Using VASP 6.6.1 and r2SCAN, the volume per atom of 14 crystals of space group P4/mmm is calculated candidate by candidate until one reaches 13.79 Å³ within 0.40 Å³. The mean atomic mass of each candidate is already known and listed below.

```
candidate   mean atomic mass (u)
BaSrZr2O6                     50
La2AlRuO6                     50
ZnSnS2                        62
Y2ScAlO6                      35
BaMgSn2O6                     50
LiAgO                         44
Sr3HfSn2O9                    55
Ti4Co4NiRu                    59
Mg3SnTe2S2                    64
BaHfAl2O6                     47
CsNaNb2O6                     44
LuVPb2O6                      74
HfTiGe2O6                     47
CuGePF                        47
```

Since earlier results for crystals of space group P4/mmm show that a higher mean atomic mass mostly comes with a larger volume per atom, the mean atomic mass serves as a guide. For BaHfAl2O6, the first candidate, the result is 10.38 Å³. Too low, then. Next is Sr3HfSn2O9, whose mean atomic mass of 55 u is higher, and it yields 13.58 Å³. Since this crystal meets the target, the search is complete after two runs.